## Finding the pressure at which WSnO5 (I4mm) reaches a target minimum direct gap

The minimum direct gap of WSnO5 (I4mm) is to reach 2.51 eV, within 0.02 eV, by a suitable choice of pressure. Calculations with PBE in Quantum ESPRESSO 7.5 find it. The available settings are limited to 0, 1.5, 3 and 6 GPa.

Start at 0 GPa: the result is 2.09 eV.

Too low already at the end setting: this leaves only the settings on one side. Trying 1.5 GPa next gives 2.25 eV.

A straight line through the last two runs reaches the target at about 3.9 GPa. The nearest available setting is 3 GPa, which gives 2.41 eV.

Right direction, but not far enough. Going on to 6 GPa gives 2.52 eV.

The result meets the target 2.51 eV within the tolerance, so no further run is needed.

The following table summarizes every run described above, in order.

```
pressure (GPa)  minimum direct gap (eV)
0                                  2.09
1.5                                2.25
3                                  2.41
6                                  2.52
```